Among 12 crystals that contain gallium, we want the one that reaches a formation energy of -0.4077 eV/atom, within 0.0900 eV/atom. We compute the formation energy with LDA in VASP 6.6.1, one crystal after another. We know the volume per atom of every candidate from earlier calculations. The table shows them.

| candidate | structure | volume per atom (Å³) |
|---|---|---|
| AlGa2Au3O6 | C2/m | 11.4 |
| AlGa4As5 | I-4 | 22.2 |
| GaMoO4 | Cmmm | 10.2 |
| Ga5InP4 | R3m | 20.8 |
| GaInO3 | R32 | 10.9 |
| Li5GaTeN2 | P4/mmm | 14.8 |
| LiGa2Co | Heusler | 11.7 |
| GaNO4 | P3_121 | 9.6 |
| Ga4SbP3 | P-43m | 21.5 |
| Ga4B2Sb3As3 | P3m1 | 21.9 |
| ZnGa | P4/mmm | 15.7 |
| GaIn3P4 | I-43m | 18.9 |

For crystals that contain gallium, earlier results tell us something useful: when the volume per atom is larger, the formation energy is mostly higher too. So we let the volume per atom steer the search.

1. First up is GaNO4. It comes out at -0.9734 eV/atom.
2. That lands too low. We choose LiGa2Co, which has a larger volume per atom of 11.7 Å³, and get -0.3908 eV/atom.

With -0.3908 eV/atom, LiGa2Co meets the target of -0.4077 eV/atom, and we stop.